### Screening crystals that contain niobium for a given shear modulus

Target: a shear modulus of 108.1 GPa, within 5.0 GPa. Candidates: 15 crystals that contain niobium. Method: PET-OMat-S in UPET, one candidate per run.

Known values of the formation energy, from previous calculations, for all candidates:

| candidate | structure | formation energy (eV/atom) |
|---|---|---|
| Nb3Ir3Si2GeSn | Pm | -0.35 |
| Nb2N3 | P-3m1 | -0.77 |
| Ta3NbC4 | Pmm2 | -0.21 |
| TiNbAl2Ru4 | Pmm2 | -0.38 |
| Ta4Nb4PC7 | Imm2 | -0.21 |
| ZrNbN2 | C2/m | -1.38 |
| TaNbCo9W | R3m | -0.17 |
| Nb6C5N | C2/m | -0.61 |
| Ta2NbN3 | P-6 | -1.14 |
| TaNbMoC3 | Imm2 | -0.35 |
| Sc2TaNbRu4Si4 | Pm | -0.76 |
| Hf2TiNb2C2N3 | Imm2 | -1.21 |
| TaNb2CN2 | C2 | -0.91 |
| Nb3Cr3Ga2 | R32 | -0.02 |
| NbW | CsCl type | -0.01 |

The choice of the next candidate follows a trend from earlier results for crystals that contain niobium: where the formation energy is higher, the shear modulus is mostly lower.

The first candidate is Nb6C5N. Its shear modulus comes out as 157.0 GPa.

The result exceeds the target. Next comes TaNbCo9W, whose formation energy is higher at -0.17 eV/atom. Result: 118.9 GPa.

By a linear estimate, the target corresponds to a formation energy of about -0.05 eV/atom. Among the remaining crystals, Nb3Cr3Ga2 at -0.02 eV/atom is closest. It gives 61.0 GPa.

Total: three runs. Expected formation energy of the wanted crystal, from the data and the guiding rule: -0.17 eV/atom to -0.02 eV/atom. No untried candidate lies within these bounds, so the search closes here. The closest result was that of TaNbCo9W, with 118.9 GPa.